Adjusting the biaxial strain in the (10-10) plane to reach a target mean nearest-neighbour distance in MoP (P6_3/mmc)

Using PBEsol in VASP, I searched for the biaxial strain in the (10-10) plane at which the mean nearest-neighbour distance of MoP (P6_3/mmc) equals 2.42 Å, within a tolerance of 0.01 Å. The calculations can only be carried out at -1.5, 0, +1.5 and +3 %, so the answer is limited to these settings.

A first run at 0 % gave a value of 2.44 Å.

It is known that stretching a crystal usually moves its atoms apart. As the value was too high, the next run used −1.5 %, and the result was 2.42 Å.

With this result the target is met within the tolerance, after two runs.